We searched for the number of layers at which the band gap of HgI2 (P4_2/nmc) equals 1.39 eV to within 0.03 eV. All runs used PBE+D3(BJ) as implemented in CP2K 2026.2. Calculations are available only at 1, 2, 3 and 5 layers.

The first run, at 3 layers, gave 1.30 eV.
The result fell short of the target. A second run at 5 layers was needed to see which way to move, and it gave 1.17 eV.
Since the last step led away from the target, the next run was placed at 2 layers in the opposite direction. It yielded 1.41 eV.
This lies within the tolerance of the target value. No further runs are needed.